### Which of the crystals of three elements has the wanted minimum direct gap

I wanted one of 11 crystals of three elements with a minimum direct gap of 3.783 eV, within 0.100 eV. The candidates were calculated one by one with HSE03 in the unnamed plane-wave code. The structures themselves come from an earlier relaxation with rVV10, not with the method used here. These are the candidates, along with their mean atomic mass, which is already known:

```
candidate  structure  mean atomic mass (u)
GaSBr           Pmmn                 60.56
AlB5As6        P-62m                 44.21
AlB5N6         P-62m                 13.76
Mo2Te3Se        P3m1                108.95
Ge2Sb2Te5      P-3m1                114.09
WMoO6           Amm2                 46.97
Bi2TeSe2        R-3m                140.70
WMo3O12           Pm                 41.48
ZnPbO2          P4mm                 76.14
Sc2TeSe2        R-3m                 75.09
WTeSe          P-3m1                130.14
```

Earlier results for crystals of three elements show that a higher mean atomic mass mostly goes with a smaller minimum direct gap, so that's a useful guide for picking the next candidate.

The first candidate is Bi2TeSe2, and its minimum direct gap comes out at 0.870 eV. Since the result is below the target, I picked a crystal with a lower mean atomic mass, GaSBr with 60.56 u, and got 2.120 eV. Too low means going to a lower mean atomic mass. For AlB5N6 (mean atomic mass 13.76 u) the result is 4.857 eV. From the last two results, a linear estimate gives a mean atomic mass of about 32.12 u. Of the remaining crystals, WMo3O12 is nearest with 41.48 u. Its result is 3.356 eV. After four runs, I have to report that the search came up empty. The results and the search rule both point to a mean atomic mass somewhere between 13.76 u and 41.48 u, and there's no untried candidate in that interval. WMo3O12's value of 3.356 eV was the nearest we got.